Calculations with r2SCAN in VASP 6.6.1 are carried out on 9 crystals of three elements, one at a time, to find one with a minimum direct gap of 1.581 eV, within 0.080 eV. Prior to these calculations, all structures were relaxed with r2SCAN+D3(BJ). The table below gives the known mean atomic mass of every candidate.

```
candidate        mean atomic mass (u)
P8TeSe11 (P1)                      62
BiSb5Te9 (Cm)                     131
BiSbS3 (Cm)                        85
WMoS4 (P-6m2)                      68
Ga4Te3Se (P3m1)                    93
MgSnO2 (P2_1/m)                    44
Sb2Te2S (Cm)                      106
Mg2SO4 (P2/c)                      21
Hg2SO4 (P2/c)                      71
```

The selection of candidates is guided by earlier results for crystals of three elements, in which a higher mean atomic mass mostly goes with a smaller minimum direct gap.

The first candidate is BiSb5Te9, whose minimum direct gap comes out as 0.359 eV. As the result is too low, a candidate with a lower mean atomic mass is taken next. For BiSbS3 (85 u), the calculation gives 1.220 eV. Fitting a straight line to the last two points gives a mean atomic mass of roughly 66 u for the target. Among the candidates left, WMoS4, with 68 u, is closest. Its result is 1.599 eV. With this result the search is complete after three runs. The crystal matches 1.581 eV within the tolerance.